The pressure at which CuO (P4_2/mmc) reaches a target lattice parameter a

We ask at which pressure the lattice parameter a of CuO (P4_2/mmc) reaches 2.902 Å, within 0.004 Å. We answer this with PBE calculations in GPAW 26.7.0. Calculations are available only at 0, 2, 4, 6 and 8 GPa.

The first run, at 0 GPa, gives 2.958 Å. The result to date is too high. The next step follows from the fact that pressure usually shortens the lattice parameters. Setting 4 GPa gives 2.920 Å.

A straight line through the last two runs reaches the target near 5.9 GPa. The nearest available setting is 6 GPa. It gives 2.903 Å. This is within the tolerance, so no further run is needed.

The runs described above are collected below in the order performed.

```
pressure (GPa)  a (Å)
0               2.958
4               2.920
6               2.903
```